### Matching a target in-plane stress in ZrHfNi8As4 (Cmmm) by varying the biaxial strain in the (100) plane

For ZrHfNi8As4 (Cmmm), an in-plane stress of -5.29 GPa is wanted, within 0.70 GPa. The biaxial strain in the (100) plane that gives it is found from PBEsol calculations in VASP. No settings other than -2, -1, +1 and +2 % can be used for the runs.

At -2 %, a first value of -6.66 GPa is obtained. -1 % is chosen next. The reason is that the current value is too low and more stretching needs more tensile stress. The run at -1 % gives -3.25 GPa. The target of -5.29 GPa is bracketed by -2 % and -1 %. These settings are neighbours, so nothing lies between them. Neither result is within the tolerance. -2 % gives the closest value, -6.66 GPa. The estimate from a straight line between the two is about -1.6 %.